### Tuning the density of HgTe (P3_121) by pressure

Exercise: at which pressure does the density of HgTe (P3_121) reach 9.1 g/cm³, within 0.1 g/cm³? Calculations with PW91 in SIESTA 5.4.2 answer this. The search is restricted to 0, 1, 2, 3 and 4 GPa, since no other settings can be run.

We begin at 4 GPa and obtain 10.2 g/cm³. Because pressure raises the density, a result that is too high calls for 3 GPa next. It gives 9.8 g/cm³. Drawing a straight line through the last two points puts the target near 1.2 GPa. We run the nearest setting, 1 GPa, and get 9.4 g/cm³. A straight line through the last two runs reaches the target at about -0.5 GPa. The nearest available setting is 0 GPa, which gives 9.1 g/cm³. The result meets the target 9.1 g/cm³ within the tolerance, so no further run is needed.